Calculations with PET-OMAD-S in UPET 0.3.1 are used to find the pressure at which the Grüneisen parameter of AlAs (zinc blende) matches 0.477, with a tolerance of 0.003. Runs were possible at 0, 0.5, 1, 1.5 and 2 GPa only, and the discussion below is confined to these settings.

At 0.5 GPa, the initial calculation yields a value of 0.471.

The result is too low. Since one run alone does not indicate the direction in which to proceed, a further calculation follows at 1 GPa, which yields 0.448.

Because the direction of the last step was wrong, the following run is placed at 0 GPa, on the other side, and yields 0.484.

It follows that none of the available settings satisfies the criterion. The target of 0.477 lies between the values obtained at 0 GPa and 0.5 GPa, two neighbouring settings, but each deviates by more than the tolerance. The smaller deviation belongs to 0.5 GPa, at 0.471. By linear interpolation, the target would be reached at approximately 0.27 GPa.